Calculations with PBEsol, performed in the unnamed code, are used to determine the share of Zn replaced by Cd at which ZnS (zinc blende) attains a band gap of 1.753 eV, within 0.050 eV. Runs are restricted to the settings 0, 25, 50, 75 and 100 %.

The initial run is made at 0 % and gives 2.086 eV. At the limit of the range the value obtained was higher than required. The search therefore moves inward to 50 %, for which the calculation gives 1.376 eV.

A linear estimate from the last two runs places the target near 23 %. The closest available setting is 25 %, which gives 1.720 eV. This satisfies the tolerance. In total the search comprised three runs.

A complete list of the runs, in the order in which they were made, is given in the table below.

```
share replaced (%)  band gap (eV)
0                           2.086
50                          1.376
25                          1.720
```